Target: a lattice parameter a of 5.94 Å ± 0.01 Å for LaScO3 (P-6m2). Setting varied: pressure. Method: rev-vdW-DF2, run in VASP. Only the settings 0, 1.5, 3 and 6 GPa are available for runs.

The search starts at 0 GPa, which gives 5.97 Å.

1.5 GPa is chosen next, because the value is too high and pressure usually shortens the lattice parameters. It gives 5.94 Å.

This matches the target of 5.94 Å within the tolerance, so the search ends after two runs.